Finding the pressure that gives ScAl3 (Cu3Au type) the right density

At what pressure does ScAl3 (Cu3Au type) arrive at a density of 3.44 g/cm³, give or take 0.08 g/cm³? The search below answers this with PBE calculations in the unnamed plane-wave code. Because runs can only be performed at -2, -1, 0, 3, 7, 15, 30, 50, 75 and 100 GPa, the question comes down to choosing among these settings.

The first run, at 0 GPa, gives 3.02 g/cm³. So far the result is too low. Physics offers a guide here: pressure raises the density. Following that hint, the next run uses 3 GPa and yields 3.12 g/cm³. A linear estimate from the last two runs points to roughly 12.6 GPa, so the next run uses the nearest available setting, 15 GPa, and yields 3.45 g/cm³. This result is close enough to the target of 3.44 g/cm³, and the search stops.

Here is the full set of runs, in the order in which they were performed.

```
pressure (GPa)	density (g/cm³)
0	3.02
3	3.12
15	3.45
```